We search 10 crystals that contain mercury for a maximum zone-centre phonon frequency without LO shift of 193 cm⁻¹, within 4 cm⁻¹, calculating one candidate after another with LDA in CP2K 2026.2. We already have the mean nearest-neighbour distance for all candidates from earlier calculations. Here they are.

| candidate | structure | mean nearest-neighbour distance (Å) |
|---|---|---|
| Hg3TeSe2 | P3m1 | 2.66 |
| Cd3HgSe4 | P-43m | 2.62 |
| Cd2HgTe2Se | P3m1 | 2.71 |
| CdHg2Te2S | P3m1 | 2.66 |
| Rb2HgSnTe4 | I-42m | 2.99 |
| ZnHg3Te4 | Amm2 | 2.71 |
| CdHgSeS | Pmm2 | 2.55 |
| Zn2InHg | F-43m | 2.93 |
| Hg5TeSe4 | I-4m2 | 2.66 |
| Hg3SeS2 | P3m1 | 2.54 |

In earlier results for crystals that contain mercury, the maximum zone-centre phonon frequency without LO shift was mostly lower where the mean nearest-neighbour distance was larger. This tells us which candidate to try next.

The first calculation, for CdHgSeS, gives a maximum zone-centre phonon frequency without LO shift of 260 cm⁻¹.

Too high, which points to a larger mean nearest-neighbour distance. ZnHg3Te4, at 2.71 Å, gives 169 cm⁻¹.

The result falls short, so we pick Hg3TeSe2, whose mean nearest-neighbour distance is smaller at 2.66 Å. We get 179 cm⁻¹.

A straight line through the last two results puts the target at a mean nearest-neighbour distance of about 2.59 Å. The nearest remaining candidate is Cd3HgSe4, at 2.62 Å, and it gives 192 cm⁻¹.

So this crystal is the one we were looking for.